Question: which of 9 crystals of space group Imm2 reaches a Debye temperature of 411 K, within 20 K? Candidates are taken one by one and calculated with PET-OMat-S in UPET 0.3.1.

The mean atomic mass of each candidate is already known and is listed below.

| candidate | mean atomic mass (u) |
|---|---|
| LaCeAl2Si2 | 64.9 |
| Al3GaSbAs3 | 62.1 |
| Al3PN2 | 23.3 |
| ZnCd2Hg2S5 | 85.2 |
| GaIn4As3P2 | 81.6 |
| CuAuSn2 | 124.5 |
| Sc2AlN3 | 26.5 |
| CoNiCu2 | 61.2 |
| FeCoNi | 57.8 |

For crystals of space group Imm2, earlier results suggest that mean atomic mass and Debye temperature move in opposite directions: a higher mean atomic mass usually means a lower Debye temperature. This is how the candidates are chosen.

Candidate 1 is ZnCd2Hg2S5. The calculation gives 208 K. Too low, so a lower mean atomic mass is wanted next. FeCoNi, with 57.8 u, gives 423 K. That matches the target 411 K within the tolerance, and the search ends after two runs.